At what biaxial strain in the (001) plane does the minimum direct gap of K2TaNbO6 (Pm) reach 2.502 eV, within 0.010 eV? Calculations with PBEsol in Quantum ESPRESSO answer this. Calculations can be run at -4.5, -3, -1.5 and 0 % and at no other settings.

The first calculation is done at 0 %. It gives 2.191 eV. The search began at the end of the range. That first value was too low. So the remaining settings all lie on one side. Next comes −1.5 %, which gives 2.471 eV.

Still short of the target, though the last step helped. The search goes on to −3 %. There the value is 2.505 eV. The search ends here, after three runs. The result is within the tolerance.